This section follows a search for the share of Al replaced by In that gives AlSiCN (P3m1) a mean nearest-neighbour distance of 1.862 Å, within 0.002 Å, the mean nearest-neighbour distance being calculated with r2SCAN in VASP 6.6.1. Only the settings 0, 33.3, 66.7 and 100 % are open to calculation, which means that the value in question has to be located within this fixed set.

A first calculation at 100 % yields 1.895 Å. The search began at an end of the available settings, where the result proved too high. With every remaining option on the opposite side, the natural next step was 33.3 %, and it produced 1.863 Å. This lies within the tolerance, and the search ends here.